The question here is at which biaxial strain in the (0001) plane the volume per atom of Rh2Ir (CdI2 type) reaches 13.51 Å³, within 0.03 Å³. It is answered with PET-MAD-S 1.6 calculations in UPET. Calculations for this entry are available only at -2.4, -1.6, -0.8 and 0 %.

A first calculation at 0 % returns 13.93 Å³.

So far the result is too high. It is known that stretching a crystal usually gives it more volume, so -1.6 % is the natural next step, and it gives 13.60 Å³.

A linear estimate from the last two results puts the target near -2.04 %, so the next run is at -2.4 %, the closest setting available, and gives 13.44 Å³.

The search ends without a setting inside the tolerance. The target of 13.51 Å³ lies between the results for -2.4 % and -1.6 %, which are neighbours among the available settings, but both miss it. The closest is -2.4 %, with 13.44 Å³. Interpolating linearly between them places the target at roughly -2.05 %.